This page tracks a search: what share of As replaced by P brings the density of states near the Fermi level of CoNiAs2 (Pmma) to 0.564 states/eV per atom, to within 0.004 states/eV per atom? The calculations use PBEsol in VASP. We can run the calculations only at 0, 25, 50, 75 and 100 %.

Our first run uses 25 % and returns 0.604 states/eV per atom. This is too high, and one run does not show which way to go, so we try 50 % next. It gives 0.581 states/eV per atom. A straight line through the last two runs reaches the target at about 68 %. The nearest available setting is 75 %, which gives 0.563 states/eV per atom. The result falls within the tolerance, and we stop after three runs.